The aim is to find the biaxial strain in the (0001) plane at which SrAlGeH (P3m1) attains a bulk modulus of 44.9 GPa, to within 0.5 GPa. Calculations with PBEsol in Quantum ESPRESSO provide the answer. We restrict the runs to -1, 0, +1 and +2 %, and no intermediate settings are computed.

We begin at +1 % and obtain 48.6 GPa. The value lies above the target. One run alone does not reveal the direction, so we try -1 % next and obtain 56.0 GPa. Drawing a straight line through the two latest results puts the target near +2.0 %. At +2 %, the closest setting on offer, the result is 45.1 GPa. The value now falls within the tolerance, which ends the search after three runs.